**Screening crystals that contain aluminium for a target minimum direct gap**

Here the candidates are 16 crystals that contain aluminium, and the target is a minimum direct gap of 5.06 eV within 0.20 eV. We compute it with r2SCAN in the unnamed plane-wave code for one crystal at a time.

Earlier calculations give the mean nearest-neighbour distance of each candidate, as listed in the table below.

```
candidate   structure  mean nearest-neighbour distance (Å)
AlBAs2         Pmn2_1                                 2.17
Al2GaB3As6       P3m1                                 2.20
LiAlCo4Se8      F-43m                                 2.38
AlGaCu2O4        R-3m                                 1.88
Al3SbAsP         P3m1                                 2.45
AlIn2N3          Immm                                 2.17
La2LuAl3O9      P-3m1                                 2.02
AlInAsP          Pmm2                                 2.46
AlIn5N6          Pmm2                                 2.07
AlGaO3            R-3                                 1.88
Al3InAsP3        Pmm2                                 2.41
Al3Si5N9O        Pbcm                                 1.72
Al2CuAgTe4        I-4                                 2.63
LaLuAl2O6         R32                                 1.98
YAl6GaO12          P1                                 1.81
LaScAl2O6         R32                                 1.96
```

What we know from crystals that contain aluminium is that a larger mean nearest-neighbour distance tends to come with a smaller minimum direct gap. The choice of candidates follows from this.

The first calculation, for AlInAsP, gives 1.57 eV.

As the value falls short of the target, the next candidate is chosen with a smaller mean nearest-neighbour distance. This is LaScAl2O6 (1.96 Å), which yields 4.27 eV.

Fitting a straight line to the last two results points to a mean nearest-neighbour distance of about 1.81 Å. The nearest candidate left is YAl6GaO12 with 1.81 Å, and we find 4.98 eV.

After three runs, YAl6GaO12 gives 4.98 eV and meets the target, so we stop.